The aim here is to find the strain along [001] under uniaxial stress at which the mean nearest-neighbour distance of SnPb6Se7 (I4/mmm) reaches 3.0513 Å, within 0.0040 Å. The calculations use MACE-MPA-0 in MACE 0.3.16. The settings available for the runs were -2, -1, 0, +1 and +2 %, and no others.

We start at 0 %, which gives 3.0820 Å. The value so far is too high. Since stretching a crystal usually moves its atoms apart, the next setting should lie on the side that corrects this, so we try -1 %, which gives 3.0533 Å. The result is within the tolerance, so the search is complete after two runs in total.